### Dependence of the strain normal to the plane of SiO2 (P6_222) on the biaxial strain in the (10-10) plane

For SiO2 (P6_222), the biaxial strain in the (10-10) plane is varied until the calculated strain normal to the plane equals −1.004 % within 0.200 %. All runs use Vashishta in LAMMPS. Calculations are available only at the settings -3, -1.5, +1.5 and +3 %.

The search begins at −1.5 %, where the result is 1.073 %.

The value so far is too high. Since a crystal that is stretched in a plane usually gets thinner across it, the next run used +1.5 %, which gave −1.056 %. Since this value is within the tolerance of the target value, no further runs are needed.